Which pressure gives ZrAl2PbO6 (I-42m) a minimum direct gap of 2.835 eV, within 0.010 eV? Calculations with r2SCAN in GPAW will tell us. Here the choice is fixed in advance: a run is possible at 0, 5, 10, 15 and 20 GPa and at no other setting.

The first run, at 0 GPa, gives 3.048 eV.

Look at where we started: an end of the range, and the value was already too high. Only one direction is left, so we go to 10 GPa, which gives 2.903 eV.

Drawing a straight line through these two points, the target falls at roughly 14.7 GPa. We go to 15 GPa, the closest setting we can use, and get 2.840 eV.

Here the result is inside the tolerance, and the search is done after three runs.

Here are all the runs from above, listed in the order they were done.

```
pressure (GPa)  minimum direct gap (eV)
0                                 3.048
10                                2.903
15                                2.840
```